Here the task is to find the biaxial strain in the (0001) plane that brings the density of Ga2AsP (R3m) to 4.40 g/cm³, with a tolerance of 0.01 g/cm³. The runs are done with GFN1-xTB in tblite. For this question I work with the settings 0, +0.75, +1.5 and +2.25 % only, because those are the ones at which a run can be done.

My first calculation is at +2.25 %. It gives 4.26 g/cm³. So far the result is too low, and I know that stretching a crystal usually lowers its density. That points me to +0.75 %. It gives 4.35 g/cm³.

The linear estimate from the last two runs is about -0.08 %. The nearest setting I can use is 0 %, and there I obtain 4.40 g/cm³. That is within the tolerance, so I stop here.